# A crystal with a set formation energy among crystals of three elements

Which of 10 crystals of three elements has a formation energy of -0.7743 eV/atom, within 0.0600 eV/atom? Formation energy is calculated one candidate at a time with PBEsol in VASP.

From earlier calculations, the candidates have the following mean nearest-neighbour distances.

| candidate | structure | mean nearest-neighbour distance (Å) |
|---|---|---|
| HfNb2C3 | P-3m1 | 2.2400 |
| Zn2HgSe3 | Imm2 | 2.4747 |
| Mg3SbAs | Cmme | 2.7064 |
| TaVS5 | Pm | 2.2825 |
| Zr2SnC | P6_3/mmc | 2.4904 |
| BaBiO3 | Fm-3m | 2.3310 |
| CdPbSe2 | Cm | 2.8739 |
| Co2NiAg | P3m1 | 2.4671 |
| InAuSn2 | P-6m2 | 2.8913 |
| ZnGe2O5 | P-1 | 1.8224 |

Earlier results for crystals of three elements show that those with a larger mean nearest-neighbour distance mostly have a higher formation energy. This guides the choice.

First candidate: ZnGe2O5, formation energy -1.6734 eV/atom.

That is too low, so the next candidate has a larger mean nearest-neighbour distance: HfNb2C3, with 2.2400 Å. It gives -0.7898 eV/atom.

That meets the target. The search ends with this crystal after two runs.